The runs below seek the biaxial strain in the (10-10) plane at which Zn2HgTe2Se (P3m1) has a mean nearest-neighbour distance of 2.587 Å, within 0.001 Å. All of them were carried out with Stillinger-Weber in LAMMPS. Calculations in this data set can be run only at 0, +1.5, +3 and +4.5 %, and no intermediate settings are available.

The search begins at 0 %, where the result is 2.581 Å. The result up to here was too low. Given that stretching a crystal usually moves its atoms apart, the appropriate next setting was +1.5 %, and it gave 2.587 Å. With this the search was complete, since the result is within the tolerance.